The aim is to identify the pressure for which the lattice parameter c of Al2In (I4/mmm) equals 12.19 Å to within 0.03 Å. This is addressed by calculations with VASP at the PBEsol level. Runs are possible at 0, 4, 8 and 12 GPa only, and no other settings were considered.

The search is started at 0 GPa, which yields 12.57 Å. Because pressure usually shortens the lattice parameters, and the current value is too high, the search was moved to 8 GPa. There, 12.18 Å was obtained. This result meets the target within the tolerance. The search was accordingly concluded, two runs having been made in all. An interpolation between the runs places the exact value of 12.19 Å at about 7.79 GPa.